The question addressed is which of 12 crystals of three elements has a density of 7.44 g/cm³, within 0.40 g/cm³. The density is calculated one candidate at a time with PET-OMat-S in UPET. Known values of the mean atomic mass are available for every candidate, as listed here.

| candidate | structure | mean atomic mass (u) |
|---|---|---|
| Ni2CuW | Heusler | 91 |
| GaCuSn | I4mm | 84 |
| AlMoN2 | P6_3/mmc | 38 |
| Al4CoCu | P4/mmm | 38 |
| Ta2VP3 | P-6 | 84 |
| VAlC2 | P6_3mc | 25 |
| LiAlS2 | I-42d | 25 |
| LiCo3C | Pm-3m | 39 |
| Ti2VSi | P4/mmm | 44 |
| Li3NiC4 | Immm | 16 |
| ZrHf5N6 | P-3m1 | 89 |
| Ga2AsP | R3m | 61 |

Among crystals of three elements, a higher mean atomic mass has mostly been found together with a higher density in earlier results. The choice of the next candidate is guided by this.

A first calculation was made for Ti2VSi, giving 4.93 g/cm³. Since the result was too low, Ga2AsP was chosen next for its higher mean atomic mass of 61 u. A value of 4.57 g/cm³ was obtained. Contrary to the rule of thumb, Ga2AsP gave a value further from the target, which shows that the mean atomic mass does not decide the matter alone. The search was then continued. Since the result was too low, GaCuSn was chosen next for its higher mean atomic mass of 84 u. A value of 7.38 g/cm³ was obtained. With this result, the crystal sought is identified, and the search is stopped.